Matching of a target band gap within a set of crystals of space group R-3 that contain oxygen

Among 9 crystals of space group R-3 that contain oxygen, the one with a band gap of 3.06 eV, within 0.20 eV, is sought. The band gap is calculated for one candidate at a time with LDA in FLEUR. The crystal structures were relaxed beforehand with PBEsol. For all candidates, the mean atomic mass is available beforehand. The values are listed below.

| candidate | mean atomic mass (u) |
|---|---|
| Li8SnO6 | 18.01 |
| AlGaO3 | 28.94 |
| Sr2TaBiO6 | 66.12 |
| Na8HfO6 | 30.56 |
| Y2PtSnO6 | 58.76 |
| La2HfPbO6 | 75.95 |
| PtSnBi2O6 | 82.77 |
| Ba2LaSbO6 | 63.13 |
| Ba2LaRuO6 | 61.06 |

Candidates were chosen with reference to earlier results for crystals of space group R-3 that contain oxygen, which show that a higher mean atomic mass mostly goes with a smaller band gap.

1. The first candidate is Ba2LaRuO6, for which a band gap of 0.00 eV is obtained.
2. Since the value is too low, the search moves to a lower mean atomic mass. For Li8SnO6, with 18.01 u, 4.02 eV is obtained.
3. A straight line through the last two results places the target at a mean atomic mass of about 28.29 u. Of the remaining candidates, AlGaO3 (28.94 u) comes closest and gives 4.02 eV.
4. With the result above the target, Na8HfO6 is selected next for its higher mean atomic mass of 30.56 u. This yields 2.55 eV.

A mean atomic mass between 28.94 u and 30.56 u is indicated by the search rule together with the results obtained so far. Since no untried candidate has a mean atomic mass within these bounds, no further calculations were carried out. The closest result, 2.55 eV, was obtained for Na8HfO6.